## Adjusting the band gap of Na2BiSbO6 (R3) by biaxial strain in the (0001) plane

Calculations with PBE in VASP 6.6.1 are carried out at several settings of biaxial strain in the (0001) plane in order to determine where the band gap of Na2BiSbO6 (R3) reaches 1.589 eV, within 0.030 eV. Calculations are available only at the following settings: -1, 0, +1 and +2 %.

The search begins at +2 %, where the result is 1.224 eV. With the first run placed at the limit of the range and its value below the target, the choice of direction is fixed. The workflow proceeds to 0 %, for which the result is 1.514 eV.

Since the previous step moved toward the target without reaching it, the setting is advanced to −1 %, where the result is 1.650 eV. The workflow reports no setting within the tolerance. The target of 1.589 eV falls between the results for the adjacent settings −1 % and 0 %. The smaller deviation occurs at −1 %, which gives 1.650 eV, and a straight-line interpolation between the two results reaches the target at about −0.6 %.